### NbInC2 (P6_3mc): setting the density by biaxial strain in the (0001) plane

We want to know at what biaxial strain in the (0001) plane the density of NbInC2 (P6_3mc) comes to 6.49 g/cm³, give or take 0.02 g/cm³. To find out, we run PBEsol in VASP 6.6.1. The available settings are -4.5, -3, -1.5 and 0 %. Nothing in between can be computed.

The first run, at -3 %, gives 6.58 g/cm³. The result so far is too high. Since stretching a crystal usually lowers its density, the next run uses 0 %, which gives 6.39 g/cm³. Drawing a straight line through the last two results, the target lies near -1.6 %. The nearest available setting, -1.5 %, gives 6.48 g/cm³. That falls within the tolerance, so the search is finished.